Selecting one of the crystals that contain nickel by maximum zone-centre phonon frequency without LO shift

This section searches 12 crystals that contain nickel for one with a maximum zone-centre phonon frequency without LO shift of 339 cm⁻¹ within 10 cm⁻¹. Each candidate's maximum zone-centre phonon frequency without LO shift is calculated in turn with PBEsol, using VASP.

The volume per atom of each candidate is known from earlier calculations and is listed below.

```
candidate          volume per atom (Å³)
YNi2Si2 (I4/mmm)                 14.558
Ni2Pd (P-3m1)                    11.995
AlNi (WC type)                   12.186
BeNi (CsCl type)                  8.624
MnNiF4 (Cmmm)                    11.764
NiCu2Pt (F-43m)                  12.190
AlNiPt (I4mm)                    12.798
NiB (NiAs type)                   8.334
SrNi2Ge2 (I4/mmm)                17.350
AlNiCuRu (P4mm)                  12.145
MnNiPtGe (F-43m)                 13.305
NbCoNiIr (Pmmm)                  12.788
```

Earlier results for crystals that contain nickel show that those with a larger volume per atom mostly have a lower maximum zone-centre phonon frequency without LO shift, and this guides the choice of candidates. MnNiF4 is taken first, and its maximum zone-centre phonon frequency without LO shift is 441 cm⁻¹. With the value above the target, a candidate with a larger volume per atom is needed, and AlNiPt (12.798 Å³) gives 335 cm⁻¹. The answer is AlNiPt, with 335 cm⁻¹, found after two runs.